We search 9 crystals that contain germanium for a minimum direct gap of 3.8 eV, within 0.1 eV, running rSCAN in GPAW 26.7.0 for one candidate at a time.

Earlier calculations give the following values of volume per atom for the candidates:

```
candidate              volume per atom (Å³)
SiGe (P-6m2)                         21.389
Si3Ge5 (P-43m)                       21.744
Si3Ge (P-4m2)                        20.746
SiGe3 (P3m1)                         22.105
GeC (zinc blende)                    11.931
SiGe5 (P3m1)                         22.372
TiNiGe (half-Heusler)                14.727
Si2Ge (P-3m1)                        20.968
Si5Ge (P3m1)                         20.542
```

Earlier results for crystals that contain germanium point to a trend. A larger volume per atom mostly comes with a smaller minimum direct gap, so we pick candidates accordingly. The calculation for Si2Ge, our first candidate, gives a minimum direct gap of 1.5 eV. That's too low, so next is a crystal with a smaller volume per atom: GeC, at 11.931 Å³. It gives 3.8 eV. The result is close enough to 3.8 eV, so we have found the crystal we were after.